Selecting among films with (110) faces by electron affinity

The aim is to identify one of 8 films with (110) faces with an electron affinity of 4.615 eV, accurate to 0.100 eV, and HSE06@PBE calculations in GPAW are carried out candidate by candidate. Before these calculations, all structures were relaxed using PBE.

The table below lists the band gap of each candidate, taken from earlier calculations.

\begin{tabular}{lrrr}
\hline
candidate & crystal structure & film & band gap (eV) \\
\hline
CdSe(110) & – & 13 Å, Se at the surface & 1.81 \\
SnPbO2(110) & Imma & 5.9 Å & 1.87 \\
BaSe(110) & rock salt & 4.7 Å & 3.24 \\
Na2Te(110) & – & 8 Å, Na at the surface & 2.57 \\
Li5I3Br2(110) & – & 11 Å, Br at the surface & 4.11 \\
HgTe(110) & – & 14 Å, Te at the surface & 0.73 \\
CdS(110) & zinc blende & 4.2 Å & 2.96 \\
CsAu(110) & CsCl type & 6.2 Å & 2.07 \\
\hline
\end{tabular}

Earlier results for films with (110) faces point to a common trend: where the band gap is larger, the electron affinity is mostly smaller. This relation guided the choice of candidates.

Calculated first, BaSe(110) has an electron affinity of 1.623 eV.

Too low a result leads next to CdSe(110), whose band gap of 1.81 eV is smaller, and the calculation gives 4.443 eV.

Since the target is undershot, the next candidate is HgTe(110), whose band gap is smaller at 0.73 eV, and it returns 4.559 eV.

This crystal is therefore the one that was sought, and the search ended there.